At what biaxial strain in the (0001) plane does the volume per atom of FeSn (P6/mmm) come to 17.75 Å³, within a tolerance of 0.05 Å³? Calculations with PBEsol in VASP are used to find out. For this question the available runs cover -1.2, 0, +1.2 and +2.4 % only.

The search begins at 0 %, where the result is 17.12 Å³.

Given that stretching a crystal usually gives it more volume, a result that is too low calls for a move toward +2.4 %. The run there gives 17.75 Å³.

The value is close enough to the target of 17.75 Å³, which ends the search after two runs.